## YNbO4 (Cmmm): the pressure required for a given lattice parameter c

The pressure at which the lattice parameter c of YNbO4 (Cmmm) reaches 3.2087 Å, within 0.0008 Å, was determined by calculations with PBEsol in VASP 6.6.1. The answer has to be looked for among 0, 1.5, 3 and 4.5 GPa, since runs are possible at these settings only.

The first run, at 0 GPa, gave 3.2142 Å.

So far the value is too high. The next setting, 1.5 GPa, was picked on the side indicated by the fact that pressure usually shortens the lattice parameters, and it gave 3.2087 Å. This lies within the tolerance, and the search was stopped after two runs.